## Finding the share of Ag replaced by In that gives Ag (hcp) a chosen mean nearest-neighbour distance

For Ag (hcp), we look for the share of Ag replaced by In at which the mean nearest-neighbour distance equals 3.2259 Å within 0.0200 Å. Each run uses r2SCAN in the unnamed code. We can run the calculation only at 0, 37.5, 50, 87.5 and 100 %.

The search opens with a run at 100 %. It yields 3.3352 Å. With the first run at the outermost setting and its value too high, all remaining settings lie on a single side. The calculation therefore continues with 87.5 %, which yields 3.2345 Å. At 87.5 % the result, 3.2345 Å, matches 3.2259 Å within the tolerance. This ends the search.